**Share of Si replaced by Ge as a control on the mean nearest-neighbour distance of SiPbC2 (P3m1)**

We sought the share of Si replaced by Ge at which the mean nearest-neighbour distance of SiPbC2 (P3m1) reached 1.969 Å to within 0.004 Å, using PET-MAD-S 1.6+D3(BJ) calculations in UPET. The search was limited to the settings for which runs were possible, namely 0, 33.3, 66.7 and 100 %.

At 33.3 %, the first result was 1.984 Å. As the value was too high and the direction unclear, we made a second run at 66.7 %. The result was 2.001 Å. From a straight line through the last two points, the target lay at about 4 %. The run at 0 %, the nearest setting, gave 1.971 Å. That result lay close enough to the target of 1.969 Å, so no further runs were made.

The table below lists all runs described above, in the order in which they were made.

| share replaced (%) | mean nearest-neighbour distance (Å) |
|---|---|
| 33.3 | 1.984 |
| 66.7 | 2.001 |
| 0 | 1.971 |